This entry searches for the pressure at which the minimum direct gap of Y2HfGeO7 (Cm) is 3.890 eV, allowing 0.020 eV. r2SCANh calculations in the unnamed plane-wave code supply the values. The structures used here come from earlier relaxations with r2SCAN. For reference, the settings that can be run are 0, 2.5, 5, 7.5 and 10 GPa. Values in between cannot be computed directly.

Starting at 0 GPa, the calculation gives 3.774 eV.

The starting point was the extreme setting, and the value it produced was too low. Because no setting lies further out, the remaining candidates are all on one side. Running 2.5 GPa gives 3.834 eV.

A linear estimate from the last two points puts the target near 4.8 GPa. I run at 5 GPa, the closest setting, and get 3.902 eV.

That is close enough to the target of 3.890 eV, and the search stops after three runs.